# Adjusting share of Ti replaced by Ta to reach a target lattice parameter c in Ti10Ga6C (P-31m)

This section finds the share of Ti replaced by Ta at which the lattice parameter c of Ti10Ga6C (P-31m) comes to 5.3433 Å, within 0.0020 Å, using calculations with SevenNet-l3i5 in SevenNet. Calculations are available only at 0, 3.33, 5 and 10 %.

The first run, at 3.33 %, gives 5.3187 Å.

The value is too low, and a single run does not tell which direction to take, so a second run follows at 10 %, giving 5.3444 Å. The result is within the tolerance, and with that the search is complete after two runs.